A search was undertaken among 13 crystals that contain aluminium for a band gap of 2.1 eV, within 0.3 eV. Candidates are treated individually, with G0W0@PBE in VASP. The geometries were not relaxed in the present calculations. They had been relaxed earlier with PBEsol.

For all candidates the mean atomic mass is available in advance. The values are as follows.

| candidate | mean atomic mass (u) |
|---|---|
| AlGa2B3N6 (Cm) | 23.57 |
| Al5As3P2 (R3m) | 42.16 |
| ScAlN2 (R3m) | 24.99 |
| KAlO2 (Fd-3m) | 24.52 |
| AlF3 (ReO3 type) | 20.99 |
| AlGaSe3 (Cc) | 66.72 |
| Al2GaP3 (Cc) | 36.10 |
| AlPO4 (I-4) | 20.33 |
| AlInO3 (Cm) | 37.96 |
| Al2GaInN4 (Pm) | 36.82 |
| Al3InSb2As2 (Amm2) | 73.64 |
| Sc2AlGa3PN5 (P3) | 35.59 |
| LaYAl2O6 (I-42m) | 37.78 |

Within crystals that contain aluminium, earlier results suggest that the band gap is mostly smaller where the mean atomic mass is higher. The candidates are chosen with this in mind.

The first candidate is KAlO2, whose band gap comes out as 5.3 eV.

As the value is too high, the search moved to a higher mean atomic mass, taking Al5As3P2 (42.16 u). The outcome was 2.0 eV.

This crystal meets the requirement, and the search is accordingly closed.